## Searching crystals that contain potassium for a target minimum direct gap

Among 10 crystals that contain potassium, we look for a minimum direct gap of 1.267 eV, give or take 0.200 eV. The candidates are calculated one after another using WC in FLEUR MaX-R8.1. All calculations start from structures relaxed earlier with PBEsol. We already have the mean atomic mass for all candidates, as listed below.

```
candidate                 mean atomic mass (u)
K2PtCl6 (Fm-3m)                          54.00
KLiSe (P4/nmm)                           41.67
KNbO3 (R3m)                              36.00
K2SnCl6 (Fm-3m)                          45.51
KCaZrTaO6 (F-43m)                        44.73
K2AuCl3 (P-3m1)                          63.59
K2NbVO6 (Fm-3m)                          31.80
RbK5Cl6 (C2/m)                           41.14
K2SnCl6 (P4/mnc)                         45.51
KMgF3 (cubic perovskite)                 24.08
```

In earlier results for crystals that contain potassium, mean atomic mass and minimum direct gap mostly move in opposite directions: a higher mean atomic mass tends to mean a smaller minimum direct gap.

The first candidate is K2SnCl6 (Fm-3m), with a minimum direct gap of 2.341 eV.

We need to come down, so we try a higher mean atomic mass: K2PtCl6 at 54.00 u, which gives 1.714 eV.

From a straight line through the last two points, the target should sit at a mean atomic mass of about 60.05 u. K2AuCl3, at 63.59 u, is the closest one left and gives 1.312 eV.

With this result within the tolerance, we have found our crystal after three runs in total.